The question for NbMo3Se8 (Pmm2) is at which strain along [001] under uniaxial stress its volume per atom reaches 19.54 Å³, within 0.04 Å³. I am answering it with PBE+D3(BJ) calculations in GPAW 26.7.0. I can only run calculations at the following settings: -3, -1.5, 0, +1.5 and +3 %.

My first calculation was at +3 %. The result is 20.27 Å³.

The value so far was too high. Since stretching a crystal usually gives it more volume, I moved to 0 %, on the side this points to, and obtained 19.90 Å³.

The linear estimate from the last two runs is about -2.9 %. At -3 %, the nearest setting I can use, the result is 19.56 Å³.

This meets the target within the tolerance, so I concluded the search after three runs.

I have collected every run mentioned above in the following table, in the order in which I made them.

```
strain (%)  volume per atom (Å³)
3                          20.27
0                          19.90
-3                         19.56
```